The task is to find, among 13 single layers, a crystal whose in-plane Young's modulus is 274 N/m to within 8 N/m. Each candidate is calculated in turn with PBEsol, using CP2K.

Earlier calculations already give the mean nearest-neighbour distance for each candidate, as listed in the following table.

```
candidate,mean nearest-neighbour distance (Å)
BAs,1.95
Al2TeS,2.51
WTeSe,2.61
MoSe2,2.53
ZrSn2S6,2.59
MoS2,2.40
ZrSe2,2.69
BN,1.45
C,1.42
PtSeS,2.42
WTe2,2.74
SnSeS,2.67
PtSe2,2.52
```

We can guide the search with a trend seen in earlier results for single layers: where the mean nearest-neighbour distance is larger, the in-plane Young's modulus is mostly lower.

1. Our first choice is ZrSn2S6. Its in-plane Young's modulus is 56 N/m.
2. Since we are below the target, the next candidate should have a smaller mean nearest-neighbour distance. We choose BN, whose mean nearest-neighbour distance is 1.45 Å, and get 273 N/m.

That makes this crystal the one sought, and no further candidates need to be checked.